### Looking for the strain along [110] under uniaxial stress that gives GaAs (zinc blende) the wanted density

Goal for GaAs (zinc blende): find the strain along [110] under uniaxial stress at which its density reaches 4.939 g/cm³, within 0.006 g/cm³. We calculate this with GFN1-xTB in tblite 0.8.0. The available settings are limited to -2.4, -1.2, 0, +1.2 and +2.4 %, and the answer must be sought among these.

At -2.4 % the first run comes out at 5.047 g/cm³. With the value too high and knowing that stretching a crystal usually lowers its density, we step over to -1.2 %. That run gives 5.015 g/cm³. From a straight line through the two latest results, the target should be near +1.6 %. At +1.2 %, the closest option, the result is 4.960 g/cm³. The linear estimate says about +2.1 %. We ran the nearest available setting, +2.4 %, and got 4.936 g/cm³. This falls within the tolerance of the target, and the search ends after four runs.